## The strain along [001] under uniaxial stress that gives ZrMoO4 (P2_1) a chosen mean nearest-neighbour distance

The task is to find a strain along [001] under uniaxial stress for ZrMoO4 (P2_1). At that strain along [001] under uniaxial stress, the mean nearest-neighbour distance should be 2.0396 Å, within 0.0005 Å. Calculations with PBEsol in VASP 6.6.1 answer this. The settings at which a calculation may be performed are restricted to 0, +1.5, +3 and +4.5 %.

A first calculation at +4.5 % gives 2.0490 Å.

So far the result was too high. It is known that stretching a crystal usually moves its atoms apart. That pointed to +3 % as the next setting. The run gave 2.0454 Å.

A linear estimate puts the target near +0.6 %. The nearest setting available is 0 %. There the result is 2.0399 Å.

This result is within the tolerance. In total the search used three runs.